The task: find, among 10 crystals of three elements, a crystal whose elastic constant C44 is 132.6 GPa within 5.0 GPa. We run PBEsol in SIESTA 5.4.2, one candidate at a time. Earlier calculations give the volume per atom of each candidate. The table below lists them.

| candidate | structure | volume per atom (Å³) |
|---|---|---|
| ZnNi2Pb | Heusler | 14.225 |
| ScAlN2 | R-3m | 9.806 |
| NiPdBi2 | P-3m1 | 20.858 |
| Na3AsSe4 | I-43m | 24.643 |
| Li2CuSb | Heusler | 15.280 |
| CdCN2 | R-3m | 13.163 |
| KInSn | half-Heusler | 32.661 |
| InAlN2 | R-3m | 10.585 |
| GaInO3 | P6_3/mmc | 11.781 |
| Zn4TeS3 | P3m1 | 21.732 |

For crystals of three elements, earlier results point to a pattern: when the volume per atom is larger, the elastic constant C44 is mostly lower. We choose candidates with that in mind.

We start with Na3AsSe4: 8.0 GPa.

Below the target, so a smaller volume per atom is next: ScAlN2 with 9.806 Å³. Result: 151.4 GPa.

A straight line through the last two results puts the target at a volume per atom of about 11.751 Å³. The nearest remaining candidate is GaInO3, at 11.781 Å³, and it gives 92.0 GPa.

Drawing a line through the last two points, the target sits near a volume per atom of 10.431 Å³. InAlN2 comes closest with 10.585 Å³ and gives 134.2 GPa.

This is the crystal we were after, found after four runs.